## Looking for the right band gap among crystals that contain gallium

We're looking among 15 crystals that contain gallium for one with a band gap of 1.33 eV, to within 0.06 eV. We work through them one by one, using LDA in FLEUR MaX-R8.1. For the structures, we started from ones relaxed with PBEsol.

What we do know up front is the mean atomic mass of every candidate:

```json
[
  {"candidate": "AlGaSbN (Pmm2)", "mean atomic mass (u)": 58.12},
  {"candidate": "Ga2Au2TeS3 (C2)", "mean atomic mass (u)": 94.65},
  {"candidate": "AlGa2As3 (Imm2)", "mean atomic mass (u)": 65.20},
  {"candidate": "ScGaN2 (R-3m)", "mean atomic mass (u)": 35.67},
  {"candidate": "AlGa3SbP3 (R3m)", "mean atomic mass (u)": 56.35},
  {"candidate": "Ti3Ga (P6_3/mmc)", "mean atomic mass (u)": 53.33},
  {"candidate": "TiGa (P4/mmm)", "mean atomic mass (u)": 58.80},
  {"candidate": "GaAs (zinc blende)", "mean atomic mass (u)": 72.32},
  {"candidate": "ScGaInN3 (Cm)", "mean atomic mass (u)": 45.25},
  {"candidate": "KGaHg2 (F-43m)", "mean atomic mass (u)": 127.50},
  {"candidate": "TaGa (P4/mmm)", "mean atomic mass (u)": 125.34},
  {"candidate": "TiGaSb (Fdd2)", "mean atomic mass (u)": 79.78},
  {"candidate": "GaAlP2 (Pmn2_1)", "mean atomic mass (u)": 39.66},
  {"candidate": "GaAg3 (Cu3Au type)", "mean atomic mass (u)": 98.33},
  {"candidate": "Al2GaP3 (I-4m2)", "mean atomic mass (u)": 36.10}
]
```

Looking at earlier results for crystals that contain gallium, we see that a higher mean atomic mass usually comes with a smaller band gap. That tells us where to look. Our first calculation is for KGaHg2, and it gives 0.00 eV. This is too low. A crystal with a lower mean atomic mass is next. This is AlGa2As3, with a mean atomic mass of 65.20 u. It gives 0.66 eV. Too low. Next is ScGaN2, whose mean atomic mass is lower at 35.67 u, and it gives 1.33 eV. So this is the crystal we were looking for.